Biaxial strain in the (001) plane and the mean nearest-neighbour distance of Zn3CdO4 (Cm)

The aim was to find the biaxial strain in the (001) plane at which the mean nearest-neighbour distance of Zn3CdO4 (Cm) reached 2.033 Å, within 0.001 Å. Each run was a SevenNet-l3i5 calculation in SevenNet 0.13.0. The settings open to the runs were limited to 0, +0.75, +1.5 and +2.25 %.

A first run was made at 0 %, giving 2.029 Å. At this point the result was too low. It is known that stretching a crystal usually moves its atoms apart, so the search moved to +1.5 %. This gave 2.037 Å. The straight line through the two latest points met the target at about +0.75 %. At +0.75 %, the nearest available setting, the result was 2.033 Å. The result matched the target of 2.033 Å within the tolerance, and no further runs were made.